**Finding the biaxial strain in its plane that gives SnPbI6 (single layer) a target ionisation energy**

Here we search for the biaxial strain in its plane that brings the ionisation energy of SnPbI6 (single layer) to 6.785 eV within 0.010 eV, using HSE06+D3(BJ) in VASP. The crystal structures were relaxed beforehand with a different method, PBEsol. Only 0, +1.2, +2.4 and +4.8 % can be chosen as settings for a run.

The starting run at +4.8 % comes out at 6.971 eV.

With the first run at one end of the range giving too high a value, the search can only continue toward the other end. The next step is +1.2 %, which yields 6.779 eV. Since this lies within the tolerance, we stop here.